### Finding the biaxial strain in the (001) plane that gives InFeCo2 (Heusler) a chosen mean nearest-neighbour distance

The question is what biaxial strain in the (001) plane brings the mean nearest-neighbour distance of InFeCo2 (Heusler) to 2.5822 Å, give or take 0.0010 Å. It is settled by PBE calculations in GPAW 26.7.0. Calculations are limited to -1.5, 0, +1.5 and +3 %.

First run at 0 %: the result is 2.5886 Å.

The value so far is too high. Since stretching a crystal usually moves its atoms apart, the next setting is -1.5 %, on the side this points to. It gives 2.5817 Å.

That meets the target of 2.5822 Å within the tolerance, so no further runs are needed.